Among 10 crystals of space group P3m1, one with a volume per atom of 9.706 Å³, within 0.200 Å³, was to be found. Candidates were calculated one at a time with PBE+D3(BJ) in VASP. The mean atomic mass is already known for every candidate and is listed below:

| candidate | mean atomic mass (u) |
|---|---|
| Mo3SnSe3S5 | 67.0 |
| TaIN | 107.3 |
| TiWTeS3 | 75.9 |
| TaSnTe4 | 135.0 |
| Hf4SeS7 | 84.8 |
| Hf2Pt2Se7S | 111.0 |
| PtPI | 117.7 |
| Ga3B3PN5 | 28.6 |
| TaBrN | 91.6 |
| Re2Mo2Se7S | 95.8 |

In the search, use was made of earlier results for crystals of space group P3m1, which show that a larger volume per atom is mostly found together with a higher mean atomic mass.

A value of 22.173 Å³ was obtained for Hf2Pt2Se7S, the first candidate. The result exceeded the target, and Ga3B3PN5, whose mean atomic mass was 28.6 u, was chosen for its lower mean atomic mass. It gave 9.667 Å³. The target of 9.706 Å³ is met within the tolerance, so this crystal is the one that was sought.